At which biaxial strain in the (001) plane does the density of MgCd2Se2S (Imm2) reach 4.574 g/cm³, within 0.006 g/cm³? We answer this with PBE calculations in GPAW. Calculations are available only at -3.6, -2.4, -1.2 and 0 %.

At 0 %, the result is 4.456 g/cm³. Because stretching a crystal usually lowers its density, a value that is too low points to -1.2 %. It gives 4.490 g/cm³. The last two results, joined by a straight line, meet the target near -4.2 %. At -3.6 %, the closest available setting, the value is 4.572 g/cm³. This satisfies the tolerance, and the search is complete after three runs.